The aim is to identify which of 10 crystals that contain gallium has a longitudinal speed of sound of 6.2 km/s, within 0.1 km/s. The longitudinal speed of sound is calculated for one candidate at a time, using PBE in VASP 6.6.1. Values of the volume per atom from earlier calculations are available for each candidate and are shown in the table below.

\begin{tabular}{lr}
\hline
candidate & volume per atom (Å³) \\
\hline
Ga3AlAs4 (P-4m2) & 23.7 \\
ScGaInN3 (P2\_1/m) & 11.5 \\
Al5GaAsP5 (Pmm2) & 21.3 \\
Ga2InSbAs2 (P3m1) & 27.9 \\
GaCo (CsCl type) & 12.0 \\
ScGaCu2O4 (P-3m1) & 12.3 \\
AlGa4Sb5 (Imm2) & 30.1 \\
GaInSbP (P3m1) & 28.1 \\
LaLuGa2O6 (P4/mmm) & 11.5 \\
GaIn3As4 (P-43m) & 28.1 \\
\hline
\end{tabular}

For crystals that contain gallium, previous results indicate that the longitudinal speed of sound is mostly lower where the volume per atom is larger. The next candidate is chosen on this basis.

The first calculation is carried out for Ga2InSbAs2 and yields a longitudinal speed of sound of 4.1 km/s. Since the result falls short of the target, the next candidate should have a smaller volume per atom. ScGaCu2O4, at 12.3 Å³, is selected and yields 6.3 km/s. This crystal is therefore the one sought, and the search ends after two runs.